# Finding the pressure that gives Ga2SeS (P-6m2) the wanted lattice parameter a

At which pressure does the lattice parameter a of Ga2SeS (P-6m2) reach 3.620 Å, within 0.003 Å? To answer this, we ran PBE+D3(BJ) calculations in VASP 6.6.1. The available runs cover 0, 1, 2 and 3 GPa, and nothing in between or beyond.

At 0 GPa, the first result is 3.680 Å. So far the result is too high. We know that pressure usually shortens the lattice parameters, so the search moves to 1 GPa. That run gives 3.658 Å. A linear estimate from the last two runs points to about 2.7 GPa. We use 3 GPa, the closest setting available, and get 3.620 Å. That counts as a match for the target, and the search ends here after three runs.